# Identification of a crystal with a specified shear modulus among crystals of space group I-42d

Among 13 crystals of space group I-42d, a crystal with a shear modulus of 63 GPa ± 2 GPa is sought. Candidates are calculated one after another using UPET at the PET-OMAD-S level. The table below lists the volume per atom of the candidates, as determined in earlier calculations.

| candidate | volume per atom (Å³) |
|---|---|
| ZnSiSb2 | 27.070 |
| CuBTe2 | 21.303 |
| ZnBeS2 | 16.477 |
| AgGaS2 | 20.957 |
| LiTlSe2 | 26.756 |
| GaInSb2 | 31.420 |
| CuBS2 | 13.753 |
| CdSnAs2 | 27.999 |
| MgGeN2 | 11.783 |
| TlCuTe2 | 30.772 |
| CuAsN2 | 11.172 |
| MgGeP2 | 21.944 |
| MgGeAs2 | 24.640 |

For crystals of space group I-42d, earlier results indicate that the shear modulus is mostly lower where the volume per atom is larger. The candidates are chosen on this basis. A first calculation for MgGeAs2 gave a shear modulus of 25 GPa. Being below the target, the result points to a smaller volume per atom. For CuAsN2 (volume per atom 11.172 Å³), the calculation gave 63 GPa. The value falls within the tolerance, so the search was stopped at this crystal.